### Strain along [1-100] under uniaxial stress needed for a target minimum direct gap of MoSeS (P-6m2)

For MoSeS (P-6m2), the minimum direct gap depends on the strain along [1-100] under uniaxial stress. Runs with SCAN in GPAW 26.7.0 find the strain along [1-100] under uniaxial stress that gives 1.012 eV, within 0.007 eV. Before these calculations, the structures had been relaxed with PBE+D3(BJ). Only the settings -2.4, -1.6, -0.8 and 0 % can be computed.

The first run, at -0.8 %, gives 0.924 eV.
Too low. With one run, the way to go is unclear. The second run, at -2.4 %, gives 1.012 eV.
This is close enough. The search stops.